# Determination of the biaxial strain in the (0001) plane that yields a prescribed Poisson's ratio in ZnBeTeSe (P3m1)

A sequence of runs with PBEsol in Quantum ESPRESSO 7.5 is carried out to identify the biaxial strain in the (0001) plane at which the Poisson's ratio of ZnBeTeSe (P3m1) equals 0.282 within 0.001. The settings considered here are restricted to -1.5, -1, -0.5 and 0 %.

Starting at 0 %, the calculation gives 0.273. The first calculation used the setting at one end of the range and gave a value below the target. The search was accordingly restricted to the remaining side, where -1 % yielded 0.282. With 0.282 at -1 %, the target is met within the tolerance.